I looked for the uniaxial strain along x at which the volume per atom of In2HgTe4 (I-4) hits 34.4 Å³ (tolerance 0.1 Å³), using PBEsol in the unnamed code. Runs are only available at -2.25, -1.5, -0.75 and 0 %.

The first run, at −0.75 %, gives 34.1 Å³.

Since stretching a crystal usually gives it more volume and the value so far is too low, 0 % is the next setting to try. It gives 34.4 Å³.

This is within the tolerance, and the search is done.